The strain along [001] under uniaxial stress required for a target density in TaNbC2 (C2/m)

To locate the strain along [001] under uniaxial stress that brings the density of TaNbC2 (C2/m) to 10.95 g/cm³ (tolerance 0.01 g/cm³), we carried out a series of PET-OMat-S calculations with UPET. Calculations are available only at the following settings: -1.6, -0.8, 0, +0.8 and +1.6 %.

At 0 %, the calculation gives 10.91 g/cm³. It is known that stretching a crystal usually lowers its density. As the value so far was too low, the search moved to -1.6 %, where the result was 10.99 g/cm³. A linear estimate from the last two results places the target near -0.80 %. At the closest available setting, -0.8 %, we obtain 10.95 g/cm³. With the target of 10.95 g/cm³ reproduced within the tolerance, the search is complete.